# Volume per atom of HgPt2Te3 (P-3m1) as a function of share of Pt replaced by Pd

The question is: what share of Pt replaced by Pd brings the volume per atom of HgPt2Te3 (P-3m1) to 25.41 Å³, to within 0.01 Å³? The calculations use r2SCAN in VASP. Runs can be done at 0, 25, 50, 75 and 100 %, and at no other setting.

At 50 %, the first run gives 25.31 Å³. This is too low. One run does not show which direction to go, so a second run is made at 75 %. It gives 25.30 Å³.

The direction was wrong, so the next setting is on the other side: 25 %. It gives 25.32 Å³. Continuing in the same direction, we run at 0 %. The result is 25.41 Å³. This result is within the tolerance, and the search ends after four runs.